To find a volume per atom of 27.9 Å³, within 0.4 Å³, among 13 crystals that contain bismuth, I ran LDA calculations in SIESTA for one candidate after another.

Each candidate's mean atomic mass, which was available beforehand, is given below.

| candidate | structure | mean atomic mass (u) |
|---|---|---|
| NaBiS2 | R-3m | 74.02 |
| BiAsTeSe2 | R3m | 113.89 |
| PbBi6S10 | R-3m | 104.80 |
| BaBiO3 | C2/m | 78.86 |
| Nb6AlBi | Pm-3 | 99.17 |
| Li4Ag2BiSb | P4/nmm | 71.78 |
| TaBiH2S6 | R3 | 58.43 |
| CuAgBi2O4 | P-6m2 | 81.67 |
| SrFePbBi | I4/mmm | 139.91 |
| BiCl3 | ReO3 type | 78.83 |
| BiSbSe3 | Immm | 113.53 |
| BiSb3Br4O4 | I4mm | 79.82 |
| Pb2Bi2Se5 | P-3m1 | 136.36 |

For crystals that contain bismuth, previous results indicate that the mean atomic mass and the volume per atom tend to rise together: where the mean atomic mass is higher, the volume per atom is mostly larger as well. This informs the order of candidates. Starting with BaBiO3, the result is 16.2 Å³. The value is too low. Moving to a higher mean atomic mass, the next candidate was Pb2Bi2Se5, with 136.36 u, and it gave 27.7 Å³. This crystal is therefore the one that was sought.